Let us find, among 10 crystals of space group R-3c that contain oxygen, one whose density of states near the Fermi level is 0.914 states/eV per atom within 0.020 states/eV per atom. We calculate the candidates one by one with PBEsol in VASP. Earlier calculations give the mean nearest-neighbour distance for each candidate, as listed here.

| candidate | mean nearest-neighbour distance (Å) |
|---|---|
| V2O3 | 1.9487 |
| YFeO3 | 1.9849 |
| LaCoO3 | 2.0099 |
| ScTiO3 | 2.0005 |
| FeCO3 | 1.4586 |
| CdSeO3 | 1.9198 |
| Ti2O3 | 1.9994 |
| ZnWO3 | 2.0032 |
| YTiO3 | 2.0421 |
| LaTiO3 | 2.0789 |

To choose the next candidate, we use a trend from earlier results for crystals of space group R-3c that contain oxygen: where the mean nearest-neighbour distance is larger, the density of states near the Fermi level is mostly lower. Starting with YTiO3, we get 0.413 states/eV per atom. Since the result is too low, FeCO3 comes next. Its mean nearest-neighbour distance of 1.4586 Å is smaller. The calculation gives 0.900 states/eV per atom. This crystal fits the target, and the search is done.